### Picking a crystal from crystals of space group Pmmn by its volume per atom

One of 13 crystals of space group Pmmn is wanted with a volume per atom of 22.73 Å³, within 0.80 Å³. Candidates are calculated one at a time with PBEsol, using the unnamed code. The table below lists the mean atomic mass of each candidate, which is already known.

| candidate | mean atomic mass (u) |
|---|---|
| VNi4Mo | 63.6 |
| HfTiC2 | 62.6 |
| CdSnSbBr | 108.2 |
| OsC2 | 71.4 |
| OsB2 | 70.6 |
| Pb2TeSe | 155.2 |
| Mg2CdWTe6 | 111.0 |
| MnCo | 56.9 |
| VPdPt | 117.5 |
| Ta2O5 | 63.1 |
| Ge2TeS | 76.2 |
| ScGaN2 | 35.7 |
| AgPd | 107.1 |

For crystals of space group Pmmn, previous calculations show that those with a higher mean atomic mass usually also have a larger volume per atom, and the search makes use of this trend.

1. First in line is Pb2TeSe, with a calculated volume per atom of 30.90 Å³.
2. That is too high, so the next candidate should have a lower mean atomic mass: Mg2CdWTe6, with 111.0 u. It gives 31.56 Å³.
3. The result for Mg2CdWTe6 moved away from the target, against the rule of thumb, so the mean atomic mass is evidently not all that counts. The search goes on. Since the value is above the target, the search moves to a crystal with a lower mean atomic mass, namely Ge2TeS (76.2 u), which gives 22.56 Å³.

With that, the target of 22.73 Å³ is met within the tolerance, and the search has found its crystal after three runs.